For NaTi2BiO6 (R3), the strain along [0001] under uniaxial stress giving a band gap of 3.98 eV within 0.01 eV is located with HSE06 calculations in the unnamed code. The calculations use structures previously relaxed with r2SCAN. Runs exist for -0.8, 0, +0.8 and +1.6 % and for no other setting.

A first run at 0 % gives 4.05 eV. Too high, but with one run the direction is unknown. A second run at +0.8 % gives 4.08 eV. The last step went the wrong way, so the next run is at −0.8 %, on the other side. It gives 3.99 eV. The target of 3.98 eV is thus met within tolerance, after three runs.